The question is at which biaxial strain in the (001) plane the density of MnPtTe2 (Imm2) reaches 9.269 g/cm³, within 0.020 g/cm³. Calculations with PET-OMat-S in UPET answer it. The permitted settings are 0, +1.2, +2.4 and +3.6 %. Runs at other settings are not possible.

Starting at 0 % gives a value of 9.401 g/cm³.

The result up to now is too high. The relevant fact is that stretching a crystal usually lowers its density. This points toward +1.2 %. At +1.2 % the value is 9.309 g/cm³.

More of the same change is needed. At +3.6 % the value is 9.145 g/cm³.

The runs at +1.2 % and +3.6 % lie on either side of the target. A run at +2.4 %, in between, gives 9.224 g/cm³.

The settings +1.2 % and +2.4 % are neighbours among those available. The target of 9.269 g/cm³ lies between their results. Neither result is within the tolerance. The closer of the two is +1.2 %, with 9.309 g/cm³. A straight line between the two results reaches the target at about +1.8 %.